Selecting by surface energy among films with (11-20) faces

The task is to identify, from 15 films with (11-20) faces, a crystal whose surface energy equals 0.472 J/m² within 0.100 J/m². I proceed candidate by candidate, calculating the surface energy with SevenNet-0 in SevenNet. The table below gives the mean nearest-neighbour distance for each candidate, as obtained in earlier calculations.

```
candidate          crystal structure   film  mean nearest-neighbour distance (Å)
Nb2CN(11-20)                    R-3m  4.7 Å                                2.148
ZnCd4Te4Se(11-20)                R3m  8.9 Å                                2.710
TiSe(11-20)                NiAs type  5.0 Å                                2.523
MoB2(11-20)                   P6/mmm  7.5 Å                                1.945
CuAuSn2(11-20)                 P-3m1  8.5 Å                                2.679
Ta2BP(11-20)                    R-3m  5.0 Å                                2.309
MgSnN2(11-20)                  P-6m2  7.5 Å                                2.118
TiWC2(11-20)                   P-6m2  5.4 Å                                2.000
MgTiBi2O6(11-20)                 R-3  8.5 Å                                2.011
AlIn2AsP2(11-20)                P3m1  8.3 Å                                2.461
CoRu(11-20)                     R-3m  3.9 Å                                2.247
TiAl2CoNi2(11-20)               P3m1  4.1 Å                                2.383
ScZnInO4(11-20)                  R3m  5.1 Å                                1.985
ZnHgS2(11-20)                   P3m1  7.9 Å                                2.369
CdHgS2(11-20)                    R3m  4.2 Å                                2.480
```

Earlier results for films with (11-20) faces show that those with a larger mean nearest-neighbour distance mostly have a lower surface energy. I use this to guide the choice of the next candidate.

A first calculation, for ZnCd4Te4Se(11-20), gives 0.161 J/m². Since the value falls short of the target, the next candidate should have a smaller mean nearest-neighbour distance. I chose TiSe(11-20) (2.523 Å) and obtained 0.658 J/m². A linear estimate from the last two results places the target near a mean nearest-neighbour distance of 2.593 Å. The closest remaining candidate is CuAuSn2(11-20) (2.679 Å), which gives 0.501 J/m². The search is over: this is the crystal that meets the target of 0.472 J/m².